At what strain along [0001] under uniaxial stress does the uniaxial stress of Si6Ge5Sn (P3m1) come to 2.883 GPa, within 0.300 GPa? To answer this, we ran calculations with PBEsol in GPAW at a sequence of settings. Only the settings -2, -1, +1 and +2 % were available for runs, and no values between them have been computed.

We began at -2 % and obtained -3.000 GPa. The value obtained so far was too low, and since more stretching needs more tensile stress, the search moved to -1 %, which gave -1.487 GPa. Following a straight line through the previous two results, we expected to meet the target at about +1.9 %. The closest available setting, +2 %, gave 2.741 GPa. That is close enough to the target of 2.883 GPa, and no further runs were needed.